The aim is to find, among 11 crystals of space group C2/m, a crystal whose formation energy is -0.4580 eV/atom within 0.0400 eV/atom. We calculate one candidate after another, using PBEsol in VASP.

Before starting, we gather the mean nearest-neighbour distances of the candidates from earlier calculations, as shown in the table below.

```json
[
  {"candidate": "Na2Ag4S3", "mean nearest-neighbour distance (Å)": 2.56},
  {"candidate": "Al2NiRh", "mean nearest-neighbour distance (Å)": 2.50},
  {"candidate": "Ni3RuSi8", "mean nearest-neighbour distance (Å)": 2.34},
  {"candidate": "Sn2TeS", "mean nearest-neighbour distance (Å)": 2.85},
  {"candidate": "Li3AlGa2S6", "mean nearest-neighbour distance (Å)": 2.47},
  {"candidate": "Ni3Pt2", "mean nearest-neighbour distance (Å)": 2.53},
  {"candidate": "Cd3TeS2", "mean nearest-neighbour distance (Å)": 2.69},
  {"candidate": "La4B2N5", "mean nearest-neighbour distance (Å)": 1.94},
  {"candidate": "CoNiSi4", "mean nearest-neighbour distance (Å)": 2.29},
  {"candidate": "TaPO", "mean nearest-neighbour distance (Å)": 2.07},
  {"candidate": "CaZrMn4Si4", "mean nearest-neighbour distance (Å)": 2.43}
]
```

Previous results for crystals of space group C2/m point to a simple trend, in which those with a larger mean nearest-neighbour distance mostly also have a higher formation energy. The choice of candidates follows this trend. Starting with La4B2N5, we get -1.4665 eV/atom. To bring the result up, we choose Na2Ag4S3, whose mean nearest-neighbour distance is larger at 2.56 Å. The calculation gives -0.4189 eV/atom. This is the crystal we were looking for, and the search ends here.